## Matching a wanted effective electron mass within crystals of four elements

Among 13 crystals of four elements, we seek one whose effective electron mass equals 0.39 mₑ within 0.03 mₑ, evaluating the candidates one after another with rev-vdW-DF2 in VASP. Before these calculations, the structures had been relaxed with PBEsol. Earlier calculations provide the band gap for every candidate, as summarised below.

| candidate | structure | band gap (eV) |
|---|---|---|
| SrCaHf2O6 | Amm2 | 3.2 |
| K2Hg3Pb2S8 | C2 | 0.8 |
| La2ScAlO6 | P4/mmm | 3.0 |
| MgGa2TeSe3 | P1 | 1.6 |
| Ca6AsPN2 | Pmn2_1 | 1.0 |
| Sr2ZrSnO6 | I4/m | 4.2 |
| Mg2ZnCdTe4 | Pm | 1.5 |
| Sc2AlIn3N6 | Cm | 1.3 |
| GaInC3N6 | R3c | 2.0 |
| Al2Ga2Se5S | Cm | 0.7 |
| Ca12AsP3N4 | Pm | 1.1 |
| Sr2HfTiO6 | Pmm2 | 2.5 |
| Cs2Pb2Br5Cl | Fmm2 | 1.8 |

For crystals of four elements, earlier results indicate that the effective electron mass is mostly larger where the band gap is larger, and the search made use of this.

Starting with La2ScAlO6, the calculated effective electron mass is 0.63 mₑ. The result is above the target, so Sr2HfTiO6, with a smaller band gap of 2.5 eV, is calculated next and gives 1.95 mₑ. With Sr2HfTiO6, the result moves away from the target despite the rule of thumb, so the band gap is not the only factor. The search goes on. With the result too high, the search moves to Al2Ga2Se5S, whose band gap of 0.7 eV is smaller, and obtains 0.19 mₑ. With the result too low, the search moves to Ca12AsP3N4, whose band gap of 1.1 eV is larger, and obtains 0.44 mₑ. From the last two results, a linear estimate suggests a band gap of about 1.0 eV. Among the remaining crystals, Ca6AsPN2 (1.0 eV) lies nearest and gives 0.41 mₑ. Since this result lies within the tolerance, the crystal is the one sought, and no further candidates were needed.